# Crystals that contain sulfur: selection by volume per atom

The search covers 9 crystals that contain sulfur, with the goal of a volume per atom of 26.429 Å³ to within 0.300 Å³. Candidates are calculated one by one with r2SCAN+rVV10 as implemented in VASP 6.6.1.

For all candidates, the mean atomic mass is available in advance, as shown below.

| candidate | mean atomic mass (u) |
|---|---|
| NaBiS2 (R-3m) | 74.02 |
| PtWS4 (P2/m) | 84.53 |
| Sn4Se3S (Pmm2) | 92.98 |
| InS (R-3m) | 73.44 |
| HfS3 (P2_1/m) | 68.67 |
| Hf4SeS7 (P3m1) | 84.78 |
| PdS2 (Pa-3) | 56.85 |
| TiV2S6 (P-31m) | 38.01 |
| Mo2Se3S (P3m1) | 76.81 |

Earlier results for crystals that contain sulfur indicate that the mean atomic mass and the volume per atom mostly rise together. Candidates with a higher mean atomic mass are therefore expected to have a larger volume per atom.

For the first candidate, TiV2S6, the calculated volume per atom is 18.069 Å³. The result lies below the target, so the search turns to Mo2Se3S, whose mean atomic mass of 76.81 u is higher. Its calculated value is 19.996 Å³. Since the result is below the target, a crystal with a higher mean atomic mass is chosen next. This is Sn4Se3S, whose mean atomic mass is 92.98 u, and its result is 26.476 Å³. This is close enough to the target of 26.429 Å³, and the search among the crystals ends here.